For GeSnSe2 (Pmc2_1), the biaxial strain in the (001) plane is sought at which the volume per atom comes to 25.60 Å³ (within 0.03 Å³). Calculations with rev-vdW-DF2 in VASP were used for this. The available settings are limited to -0.5, 0, +0.5 and +1 %.

The initial run was done at 0 % and yields 25.41 Å³. The value so far is too low. Since stretching a crystal usually gives it more volume, the next run uses +0.5 %, which gives 25.61 Å³. The target of 25.60 Å³ is thus met within tolerance, and the search stops here.